## KNbO3 (cubic perovskite): adjusting biaxial strain in the (001) plane to reach a target mean nearest-neighbour distance

This search concerns KNbO3 (cubic perovskite): which biaxial strain in the (001) plane gives a mean nearest-neighbour distance of 2.1453 Å, within 0.0020 Å? Each run is an LAK calculation in VASP. We can only run the calculations at -2, -1, 0, +1 and +2 %.

First setting: 0 %. Result: 2.1764 Å. Because stretching a crystal usually moves its atoms apart and the current value is too high, the next setting to try is -1 %. This yields 2.1603 Å. A straight line through the last two runs reaches the target at about -1.9 %. The nearest available setting is -2 %, which gives 2.1443 Å. The result matches the target within the tolerance, so we stop here.

The table below lists all runs described above, in the order in which they were made.

```
strain (%),mean nearest-neighbour distance (Å)
0,2.1764
-1,2.1603
-2,2.1443
```